We look for the biaxial strain in the (100) plane at which TaNb5N6 (Pmm2) has a volume per atom of 10.65 Å³, within 0.01 Å³, using PBEsol calculations in GPAW. Calculations are available only at the following settings: -1, -0.5, 0, +0.5 and +1 %.

A first calculation at 0 % yields 10.61 Å³. So far the result is too low. It is known that stretching a crystal usually gives it more volume. The search therefore continues with +1 % and obtains 10.75 Å³. From the last two runs, a linear estimate gives about +0.29 %. The closest available setting, +0.5 %, yields 10.68 Å³. No available setting reaches the tolerance. The results for 0 % and +0.5 %, which are neighbours, lie on either side of the target of 10.65 Å³. Choosing the closer one gives +0.5 % with 10.68 Å³. On a straight line between them the target lies at about +0.29 %.